### Finding the biaxial strain in the (0001) plane that gives Li2ZrN2 (P-3m1) a chosen phonon-limited hole mobility at 300 K

Which biaxial strain in the (0001) plane gives Li2ZrN2 (P-3m1) a phonon-limited hole mobility at 300 K of 72.96 cm²/(V s)? A deviation of up to 0.50 cm²/(V s) is accepted. The phonon-limited hole mobility at 300 K is calculated with PBEsol in Quantum ESPRESSO. For the mobility, the bands were fitted to HSE06 in VASP, and the electron–phonon couplings come from a GGA in Quantum ESPRESSO. Only -1.6, -0.8, 0, +0.8 and +1.6 % are open to calculation.

Start at +0.8 %. This gives 74.36 cm²/(V s). This is too high. With a single run the direction is unknown, so we test −0.8 % and get 81.06 cm²/(V s). The last step went the wrong way. So we try +1.6 %, on the other side, and get 72.92 cm²/(V s). With 72.92 cm²/(V s), the run at +1.6 % meets the target of 72.96 cm²/(V s). In total, three runs were needed.